# Target minimum direct gap for BaTiO3 (cubic perovskite): search over strain along [001] under uniaxial stress

The strain along [001] under uniaxial stress is sought at which BaTiO3 (cubic perovskite) has a minimum direct gap of 3.268 eV, to within 0.006 eV. The minimum direct gap is calculated with G0W0@PBEsol using VASP. The geometries used here had been relaxed with PBEsol. Runs can be performed at 0, +1.5, +3 and +4.5 %, and at no other setting.

The search starts at 0 %, with a result of 3.286 eV.

The first run used the extreme setting at one end of the available range, and its value was already too high. Only settings on one side of it could therefore bring the value down, and the next run used +3 %, which gave 3.222 eV.

From a straight line through the two latest runs, the target lies at about +0.8 %. The nearest setting available is +1.5 %. It gives 3.255 eV.

The target of 3.268 eV falls between the results for 0 % and +1.5 %, which are neighbouring settings. Both results miss it by more than the tolerance. The nearest is +1.5 %, which gives 3.255 eV. On a straight line between the two, the target corresponds to roughly +0.9 %.

All runs are collected in the following table in the order of execution.

| strain (%) | minimum direct gap (eV) |
|---|---|
| 0 | 3.286 |
| 3 | 3.222 |
| 1.5 | 3.255 |